Which of 13 crystals that contain phosphorus has a maximum zone-centre phonon frequency without LO shift of 458.2 cm⁻¹, within 10.0 cm⁻¹? To answer this, the candidates are calculated one at a time with PET-OMAD-S in UPET 0.3.1. The table below lists the mean atomic mass of each candidate. These values are already known.

| candidate | structure | mean atomic mass (u) |
|---|---|---|
| CaMg2BiP | P3m1 | 65.7 |
| Cd3AsP | Pmm2 | 88.6 |
| InP | P4_2/mnm | 72.9 |
| Al4Ga3As2P5 | R3m | 44.4 |
| K2Be2AsP | P-6m2 | 33.7 |
| Al3In2Sb2P3 | Cm | 64.7 |
| B5SbAs2P2 | R3m | 38.8 |
| In4Sb3P | P-43m | 106.9 |
| Ga4AsP3 | P-4m2 | 55.8 |
| Na3As2PI2 | Fmm2 | 62.9 |
| Al2PN | R-3m | 24.7 |
| Ga4SbAs2P | R3m | 72.7 |
| Ga5AsP4 | R3m | 54.7 |

Earlier work on crystals that contain phosphorus gives a rule. A higher mean atomic mass mostly means a lower maximum zone-centre phonon frequency without LO shift. The search follows this rule. The search starts with InP. It gives 338.2 cm⁻¹. This is too low. So the next candidate should have a lower mean atomic mass. It is Ga4AsP3, with a mean atomic mass of 55.8 u. It gives 363.6 cm⁻¹. This lies below the target. A crystal with a lower mean atomic mass is tried next: Al4Ga3As2P5, at 44.4 u. The result is 455.8 cm⁻¹. The value is close enough to 458.2 cm⁻¹. This crystal is therefore the answer.